Calculations with SevenNet-l3i5+D3(BJ) in SevenNet locate the share of Zn replaced by Mg at which the mean nearest-neighbour distance of Zn8TeSeS6 (Cm) comes to 2.40 Å, accepting a deviation of 0.01 Å. We compute this quantity only at 0, 25, 62.5, 87.5 and 100 %.

The search begins at 87.5 %, which yields 2.44 Å.
A second run at 100 % gives 2.46 Å. It is needed because the first value is too high and one run does not show which way to move.
A straight line through the last two runs reaches the target at about 62 %. The nearest available setting, 62.5 %, gives 2.41 Å.
This run satisfies the tolerance and completes the search.